In this exercise we ask at which biaxial strain in the (001) plane the band gap of Na2WO4 (spinel) reaches 4.621 eV, within 0.010 eV. We answer the question with LDA calculations in Quantum ESPRESSO. The crystal structures used here had been relaxed beforehand with PBE. The calculations in this exercise can only be run at the following settings: 0, +0.8, +1.6 and +2.4 %.

Our first run is at +2.4 %, and it comes out at 4.552 eV. Run one took an extreme setting and fell short. Settings on one side are all that is left. Trying +0.8 % gives 4.651 eV. A linear estimate from the last two runs puts the target at roughly +1.28 %. The nearest setting available is +1.6 %, which gives 4.602 eV. No available setting meets the target of 4.621 eV. It lies between the results for the neighbouring settings +0.8 % and +1.6 %, yet both miss it by more than the tolerance allows. Of these, +1.6 % comes closest with 4.602 eV, while linear interpolation between them places the target at roughly +1.29 %.